For As (Cmce), what number of layers gives a minimum direct gap of 0.24 eV within 0.04 eV? Calculations with r2SCAN+rVV10, done in VASP 6.6.1, will tell us. Keep in mind that a different method, r2SCAN+D3(BJ), was used to relax the crystal structures before these calculations were done. The calculations can only be run at the following settings: 1, 2, 3 and 5 layers.

At 2 layers, the starting point, the calculation yields 0.59 eV.

This is too high, and a single run does not tell us which way to go. So we make a second run, at 3 layers, which gives 0.39 eV.

Since the last step helped but did not reach the target, we take 5 layers, further along, and get 0.21 eV.

That is close enough to the target of 0.24 eV, and no further runs were needed. In total the search took three runs.